Among 14 crystals that contain oxygen, we look for a density of 5.02 g/cm³, within 0.20 g/cm³. The density of each candidate is calculated in turn, with PBEsol in VASP 6.6.1. We do know one thing in advance: the mean atomic mass of each candidate, listed below.

| candidate | mean atomic mass (u) |
|---|---|
| Mg4Sb2O (I4/mmm) | 51 |
| Sc2Hf2O7 (Fd-3m) | 51 |
| Zn4SiSnO8 (I-4) | 38 |
| CuAg7O4 (R-3m) | 74 |
| Ca3TiCoO6 (R-3c) | 29 |
| ScTiAlBiO6 (R3) | 42 |
| BaPb3O4 (I4mm) | 103 |
| NbPbNO2 (P4/mmm) | 69 |
| SiGeO4 (I-4m2) | 27 |
| LaOF (R-3m) | 58 |
| LiGaO2 (P3m1) | 27 |
| Hf2NbFeO8 (Cmm2) | 53 |
| Ba8Sb4H2O (I4/mmm) | 107 |
| VMnCr4O8 (F-43m) | 32 |

Earlier results for crystals that contain oxygen suggest a trend: a higher mean atomic mass usually comes with a higher density. The choice of candidates follows this trend.

1. We start with CuAg7O4. Its density is 7.36 g/cm³.
2. To bring the result down, we pick a crystal with a lower mean atomic mass, namely VMnCr4O8 at 32 u. The calculation gives 5.05 g/cm³.

This result agrees with 5.02 g/cm³ within the tolerance, and the search ends with this crystal after two runs.